Among 11 crystals of four elements, one with a minimum direct gap of 0.944 eV, within 0.060 eV, was sought. Candidates were calculated one after another with B3LYP, using PySCF 2.15.1. The crystal structures had been relaxed with PBEsol before these calculations.

Each candidate's mean atomic mass had been known before the search and is given here.

| candidate | structure | mean atomic mass (u) |
|---|---|---|
| Zn2HgTe2Se | P3m1 | 111 |
| ZnHgTeSe | P3m1 | 118 |
| ScAl2GaN4 | P4mm | 28 |
| CdHgSeS | P3m1 | 106 |
| K3BaSe2Br | P4/mmm | 70 |
| ScAl2GaN4 | P-42m | 28 |
| ScAl2InN4 | P4mm | 34 |
| K3BaSe2Cl | P4/mmm | 64 |
| GeSnTeS | R3m | 88 |
| BaAlGeH | P3m1 | 59 |
| ZnCu2GeS4 | I-42m | 49 |

In earlier results for crystals of four elements, those with a higher mean atomic mass tended to have a smaller minimum direct gap. Candidates were chosen with this in mind.

1. The search began with ZnCu2GeS4, which gave 1.771 eV.
2. The value lay above the target, so K3BaSe2Cl, with a higher mean atomic mass (64 u), followed. It gave 2.110 eV.
3. For K3BaSe2Cl, the result departed from the target in spite of its mean atomic mass, so the rule of thumb did not fully hold. Since the value exceeded the target, the next candidate was GeSnTeS, with a higher mean atomic mass of 88 u. Its result was 0.939 eV.

The result for GeSnTeS, 0.939 eV, met the target, so no further candidates were calculated.